This search goes through 12 crystals of four elements, calculating one volume per atom at a time with rev-vdW-DF2 in VASP, until one comes within 0.500 Å³ of 22.896 Å³. Here are the candidates with their mean atomic mass, which is known in advance.

\begin{tabular}{lrr}
\hline
candidate & structure & mean atomic mass (u) \\
\hline
Mo2Sn2Te5Se3 & P3m1 & 109 \\
ScNi6AsP3 & P-6m2 & 51 \\
HfVPtSe6 & P3m1 & 100 \\
Hf2Si3GeC4 & R3m & 56 \\
Re2W2Te7Se & P3m1 & 143 \\
Zr2HfVS8 & P3m1 & 56 \\
Al3NiCuPt & P4mm & 66 \\
Mg2CdSnS4 & Pmm2 & 51 \\
TiCuPbO4 & I4mm & 55 \\
ZrSnSeS3 & P3m1 & 64 \\
TiCuGe2O5 & P3m1 & 37 \\
VMoTe2Se2 & P-6m2 & 93 \\
\hline
\end{tabular}

Among crystals of four elements, earlier results suggest that the volume per atom is mostly larger when the mean atomic mass is higher. The search makes use of this trend.

First, we calculate TiCuGe2O5. The result is 13.855 Å³. The value lies below the target. We therefore choose a crystal with a higher mean atomic mass, namely VMoTe2Se2 (93 u), which gives 22.665 Å³. VMoTe2Se2 meets the target with 22.665 Å³, after two runs.